**Selecting a crystal by maximum zone-centre phonon frequency without LO shift from among crystals of space group P4mm that contain rhodium**

This workflow searches 8 crystals of space group P4mm that contain rhodium for a maximum zone-centre phonon frequency without LO shift of 334 cm⁻¹, accepting results within 2 cm⁻¹. Each candidate is calculated in turn with PET-OMat-S in UPET. The candidates and their volume per atom, as found in earlier calculations, are as follows.

```
candidate    volume per atom (Å³)
Al3CoPtRh                    13.3
Al3CuPtRh                    13.9
TiTaRhRu                     15.4
Ti2Al3RhRu4                  14.0
Al6Ni2PtRh3                  13.2
Al4CoRh2Ru                   13.1
Al3PtRhRu                    13.9
Al3AgPtRh                    15.0
```

Earlier results for crystals of space group P4mm that contain rhodium show that those with a larger volume per atom mostly have a lower maximum zone-centre phonon frequency without LO shift, and this guides the choice of the next candidate.

We begin with Al3PtRhRu, which gives 382 cm⁻¹.

Too high. The next choice is Al3AgPtRh, whose volume per atom of 15.0 Å³ is larger, and it yields 332 cm⁻¹.

This crystal meets the target of 334 cm⁻¹, which concludes the search after two runs.